Which pressure gives FeF2 (rutile) a density of 4.570 g/cm³, within 0.030 g/cm³? Runs with PBE+U in the unnamed code are used to find it. Runs are available only at 0, 5, 10 and 15 GPa.

At 10 GPa, the first run gives 4.411 g/cm³.

The last result was too low. The next setting was chosen on the side indicated by a known effect. That effect is that pressure raises the density. With 15 GPa, the value is 4.567 g/cm³.

The target of 4.570 g/cm³ is reached within the tolerance. The search ends here after two runs.